Target: a mean nearest-neighbour distance of 2.572 Å for Ti10SiGe5 (Amm2), within 0.002 Å. Setting varied: biaxial strain in the (100) plane. Method: PBEsol in VASP 6.6.1. The data set covers 0, +1, +2 and +3 % and no other settings.

First run: at 0 %, 2.557 Å. So far the result is too low. We know that stretching a crystal usually moves its atoms apart. This points to +2 %, which gives 2.586 Å.

By a straight line through the last two points, the target lies at about +1.0 %. Nearest setting: +1 %. Result: 2.571 Å. This is close enough to 2.572 Å. The search is complete.